Sought is the share of S replaced by Se at which Mo4Te5S3 (Cm) has a volume per atom of 23.374 Å³, within 0.050 Å³. Calculations with rev-vdW-DF2 in Quantum ESPRESSO are used. Results can be obtained at 0, 33.3, 66.7 and 100 % and at no intermediate or additional settings.

Starting at 100 %, the result is 23.730 Å³. A result above the target was obtained at the very first setting, which lay at one end of the range. Only one direction was therefore left open, and 33.3 % was run next, giving 23.039 Å³. From a straight line through the last two results, the target is expected at about 66 %. The run at 66.7 %, the nearest possible, gives 23.378 Å³. With this, 23.374 Å³ is matched within the tolerance after three runs, and the search is closed.